Searching crystals that contain tin for a wanted mean nearest-neighbour distance

Suppose we need a mean nearest-neighbour distance of 2.090 Å, within 0.020 Å, and have 11 crystals that contain tin to choose from. Using MS1 in VASP, we calculate the mean nearest-neighbour distance of one candidate after another.

This table lists the known mean atomic mass of each candidate.

<table>
<tr><th>candidate</th><th>structure</th><th>mean atomic mass (u)</th></tr>
<tr><td>SiSn</td><td>P6_3mc</td><td>73.4</td></tr>
<tr><td>SnO2</td><td>Pa-3</td><td>50.2</td></tr>
<tr><td>CoSn</td><td>P6/mmm</td><td>88.8</td></tr>
<tr><td>Be2SiSnAs4</td><td>I-4</td><td>58.1</td></tr>
<tr><td>Cu2Sn</td><td>P4/nmm</td><td>81.9</td></tr>
<tr><td>Si3GeSn2N8</td><td>Cc</td><td>36.2</td></tr>
<tr><td>Be2SiSnSb4</td><td>I-4</td><td>81.5</td></tr>
<tr><td>CdSnP2</td><td>I-42d</td><td>73.3</td></tr>
<tr><td>SiSnAs2</td><td>I-42d</td><td>74.2</td></tr>
<tr><td>Ca6SiSnO2</td><td>Fm-3m</td><td>41.9</td></tr>
<tr><td>GeSn3O8</td><td>Pmmm</td><td>46.4</td></tr>
</table>

Earlier results for crystals that contain tin show that those with a higher mean atomic mass mostly have a larger mean nearest-neighbour distance. We use this to guide the choice.

We start with Cu2Sn. Its mean nearest-neighbour distance comes out as 2.553 Å. This lies above the target. A crystal with a lower mean atomic mass comes next, namely SnO2 (50.2 u), and the result is 2.092 Å. That is close enough to the target of 2.090 Å, so this crystal is the answer.